At what biaxial strain in the (001) plane does Ga3InAs2N2 (Pm) have a mean nearest-neighbour distance of 2.1346 Å, within 0.0009 Å? PBEsol runs in VASP are used to find out. The available settings are 0, +0.75, +1.5 and +2.25 %, and nothing in between can be run.

Run one: 0 %, giving 2.1282 Å. The value so far is too low. Since stretching a crystal usually moves its atoms apart, the next setting is +1.5 %. It gives 2.1403 Å. From the last two runs, a linear estimate gives roughly +0.79 %. +0.75 % is the nearest setting on offer, and it yields 2.1341 Å. Here the search ends, since the result is within the tolerance.